Locating a given density of states at the Fermi level among crystals that contain lead

A search was made among 10 crystals that contain lead for a density of states at the Fermi level of 0.153 states/eV per atom, within 0.008 states/eV per atom, with each candidate calculated in turn using LDA in VASP. The candidates are listed below together with their mean atomic mass, which was known in advance.

```
candidate           mean atomic mass (u)
CdPb2H6 (I4/mmm)                      59
TiVPb2O6 (Pmm2)                       61
ZnPb2H6 (I4/mmm)                      54
CuPb2H6 (I4/mmm)                      54
TiVPb2S6 (Pmm2)                       71
GePb (zinc blende)                   140
TiNbPb2Se6 (P-3m1)                   103
HgPb2H6 (I4/mmm)                      69
TiVPb2Se6 (Pmm2)                      99
MgPb2H6 (I4/mmm)                      49
```

In earlier results for crystals that contain lead, crystals whose mean atomic mass was higher mostly also had a higher density of states at the Fermi level. Candidates were chosen with this in mind. For MgPb2H6, the first candidate, the calculated density of states at the Fermi level was 0.089 states/eV per atom. Being too low, the result led to the choice of TiVPb2S6, a crystal with a higher mean atomic mass of 71 u, which yielded 0.333 states/eV per atom. As the value exceeded the target, the next candidate was ZnPb2H6, whose mean atomic mass was lower at 54 u. The result was 0.146 states/eV per atom. This result identified the crystal that had been sought, after three runs.